Among 10 crystals that contain vanadium, one with a density of 2.4 g/cm³ (tolerance 0.3 g/cm³) is sought. Each candidate is calculated in turn at the PET-OMat-S level in UPET.

The mean atomic mass of each candidate is already known and is listed below.

| candidate | mean atomic mass (u) |
|---|---|
| V6As5P (P-62m) | 59.27 |
| Hf2VRu2N5 (I4/mmm) | 68.01 |
| V2S5 (Pmmn) | 37.45 |
| Sr2NbVO6 (P4/mmm) | 41.51 |
| NbVS4 (Cmmm) | 45.35 |
| V2Zn5Pt (C222) | 77.98 |
| VNi2 (I4/mmm) | 56.11 |
| TaNbVCN2 (Amm2) | 60.80 |
| TaV2BiO10 (Pm) | 46.56 |
| V3Ir (Pm-3n) | 86.26 |

For crystals that contain vanadium, earlier results indicate that a higher mean atomic mass mostly goes with a higher density. The next candidate is chosen on this basis. For NbVS4, the first candidate, the calculated density is 3.9 g/cm³. Above target. Next is V2S5, with a lower mean atomic mass (37.45 u). Result: 2.3 g/cm³. With this result the target of 2.4 g/cm³ is met. This is the crystal sought.